**Sheets that contain sulfur: selection by electron affinity**

Among 10 sheets that contain sulfur, we look for one with an electron affinity of 4.19 eV ± 0.05 eV. Candidates are calculated one by one with LDA in GPAW 26.7.0. Structures had been relaxed with rev-vdW-DF2 before these calculations.

Table: band gap for each candidate, from earlier calculations.

<table>
<tr><th>candidate</th><th>form</th><th>band gap (eV)</th></tr>
<tr><td>CdSnP2S6</td><td>single layer</td><td>1.862</td></tr>
<tr><td>Sn4TeSe2S</td><td>2 layers</td><td>0.375</td></tr>
<tr><td>PdS2</td><td>2 layers</td><td>0.529</td></tr>
<tr><td>WS2</td><td>2 layers</td><td>1.375</td></tr>
<tr><td>PtSnS4</td><td>single layer</td><td>1.091</td></tr>
<tr><td>Mo2SeS3</td><td>2 layers</td><td>1.223</td></tr>
<tr><td>MnPtS4</td><td>single layer</td><td>0.356</td></tr>
<tr><td>WMoS4</td><td>2 layers</td><td>1.209</td></tr>
<tr><td>MoS2</td><td>single layer</td><td>1.730</td></tr>
<tr><td>SnPS3</td><td>2 layers</td><td>1.517</td></tr>
</table>

Guide: among sheets that contain sulfur, earlier results link a larger band gap with a smaller electron affinity in most cases.

1. The first candidate is WMoS4. Its electron affinity comes out as 4.45 eV.
2. To lower the result, the next crystal has a larger band gap: WS2, 1.375 eV, giving 4.21 eV.

This crystal meets the target 4.19 eV, and the search ends.